### Selection of a crystal with a given minimum direct gap from crystals that contain potassium

Which of 13 crystals that contain potassium has a minimum direct gap of 1.1 eV, within 0.1 eV? The minimum direct gap is calculated with r2SCAN in VASP 6.6.1, one candidate at a time.

In the following table, the formation energy known from earlier calculations is shown for each candidate.

| candidate | formation energy (eV/atom) |
|---|---|
| KLaTiO4 (P4/nmm) | -3.31 |
| K2MgF4 (I4/mmm) | -3.43 |
| KLaMgH6 (P3m1) | -0.44 |
| KBiS2 (R-3m) | -0.94 |
| KInF4 (I-4m2) | -2.75 |
| K3P (P6_3/mmc) | -0.34 |
| KZr2AlO6 (Pmmm) | -3.11 |
| KLaTi2O6 (P4/mmm) | -3.40 |
| K2O (antifluorite) | -1.19 |
| RbKSe3 (Cmc2_1) | -0.96 |
| KScAg4O4 (I-4m2) | -1.05 |
| KTaS3 (R3m) | -1.20 |
| K4CdAsP (R3m) | -0.51 |

For crystals that contain potassium, a smaller minimum direct gap has mostly been found together with a higher formation energy in earlier results, and candidates are chosen on this basis.

A first calculation is made for K2MgF4, giving 7.7 eV. Since the result is too high, a higher formation energy is required. The candidate K3P (-0.34 eV/atom) gives 0.7 eV. A straight line through the last two results puts the target at a formation energy of about -0.52 eV/atom. Of the candidates left, K4CdAsP comes nearest, at -0.51 eV/atom. It gives 1.1 eV. This is the crystal that was sought, and the search ends after three runs.